The task is to find the pressure at which LiCu2Si (Heusler) has a volume per atom of 10.577 Å³, within 0.070 Å³. I use PET-OMAD-S in UPET for the calculations. Runs are available at 0, 5, 10, 15 and 20 GPa and at no other setting.

I begin with 15 GPa, which yields 10.283 Å³.
The value so far is too low. Since pressure lowers the volume per atom, I know which side to search on, and I try 10 GPa next. It gives 10.602 Å³.
Close enough: the search finishes here, after two runs in total.